At what pressure does the lattice parameter c of SnPbPF (Amm2) reach 12.4652 Å, within 0.0400 Å? We answer this with PBEsol calculations in VASP. We can carry out calculations at 0, 1, 2 and 4 GPa, and at no other settings.

We started at 0 GPa, which gives 12.7177 Å.
The value so far is too high. Since pressure usually shortens the lattice parameters, the next run uses 2 GPa, which gives 12.2718 Å.
From the last two runs, a linear estimate gives roughly 1.1 GPa. The run at 1 GPa, the closest available, yields 12.4581 Å.
That is within the tolerance of the target, so the search stops here.